**Searching crystals of the CsCl type for a target elastic constant C12**

Which of 11 crystals of the CsCl type has an elastic constant C12 of 144.1 GPa, within 7.0 GPa? We calculate the elastic constant C12 candidate by candidate with LDA in GPAW.

The following table gives the volume per atom of the candidates, as obtained in earlier calculations.

```
candidate  volume per atom (Å³)
HfRu                     16.104
CaCd                     25.362
AlIr                     13.107
HfPt                     17.424
TiOs                     14.004
LiIn                     17.822
InNi                     14.313
GaAg                     16.208
ScCd                     20.246
InPd                     16.613
YZn                      20.909
```

Among crystals of the CsCl type, a larger volume per atom has mostly gone together with a lower elastic constant C12 in earlier results, and the search makes use of this.

Candidate one is AlIr, which yields 219.4 GPa. Too high. Next comes LiIn, with a larger volume per atom of 17.822 Å³. We obtain 34.2 GPa. A straight line through the two latest results points to a volume per atom near 15.024 Å³. Of the candidates left, InNi (14.313 Å³) fits best. It gives 139.5 GPa. With its value inside the tolerance around the target of 144.1 GPa, this crystal completes the search after three runs.